# Finding the strain along [0001] under uniaxial stress at which TiCo6SiGe5 (P6mm) reaches a target maximum atomic spin moment

We look for the strain along [0001] under uniaxial stress at which TiCo6SiGe5 (P6mm) has a maximum atomic spin moment of 0.221 μB. A difference of 0.006 μB is allowed. The runs use PBE in GPAW with local orbitals. The atomic positions and cells had been relaxed with PBEsol before these runs. Only a fixed set of settings can be used. These are -0.75, 0, +0.75 and +1.5 %.

Our first calculation is at 0 %. It yields 0.187 μB. This is too low. One run does not show which way to go, so we try +0.75 %. It gives 0.221 μB. The result lies within the tolerance of the target value. We stop.